For BaTaO3 (cubic perovskite), the question is which biaxial strain in the (111) plane gives an in-plane stress of 2.78 GPa, within 0.60 GPa. Calculations with rev-vdW-DF2, run in CP2K, are used to answer it. Calculations are available only at the following settings: -2, -1, +1 and +2 %.

The first run, at -2 %, gives -6.67 GPa. Because more stretching needs more tensile stress, a result that is too low tells us which side to search on. The next run uses +1 % and gives 3.10 GPa. The value is within the tolerance, which completes the search after two runs. If one interpolates between the calculated points, 2.78 GPa itself would be reached near +0.90 %.